Finding a wanted formation energy within crystals that contain hafnium

The target was a formation energy of −3.6333 eV/atom, within 0.1000 eV/atom, among 11 crystals that contain hafnium. Calculations used PBEsol in CP2K, one candidate at a time.

For reference, the candidates' volumes per atom from earlier calculations were as follows.

```
candidate   structure  volume per atom (Å³)
ZrHf2CN2       I4/mmm                11.861
Hf2TiSiO8       I-4m2                11.333
Lu4HfSe4O4       C2/m                18.325
HfTaNi2        P4/mmm                14.814
HfZnN2           P3m1                11.867
KBaHfNbO6       F-43m                13.639
Hf2TiC2O       I4/mmm                11.295
Hf2As2S         P-3m1                22.061
ZrHfO4           R-3m                10.743
Zr2Hf3O10      I4/mmm                10.617
Hf3SnO8          C222                13.912
```

The choice of candidates followed a trend seen in earlier results for crystals that contain hafnium: where the volume per atom was larger, the formation energy was mostly higher as well. Candidate 1, Hf3SnO8, gave a formation energy of −3.1012 eV/atom. Above target, so the search moved to a smaller volume per atom: ZrHf2CN2 (11.861 Å³) gave −1.7548 eV/atom. ZrHf2CN2 did not follow the rule of thumb: its result moved away from the target. Factors besides the volume per atom played a part, and further candidates were calculated. Since the value exceeded the target, Zr2Hf3O10 was chosen for its smaller volume per atom of 10.617 Å³. Its result was −3.6037 eV/atom. The match was found here, after three runs.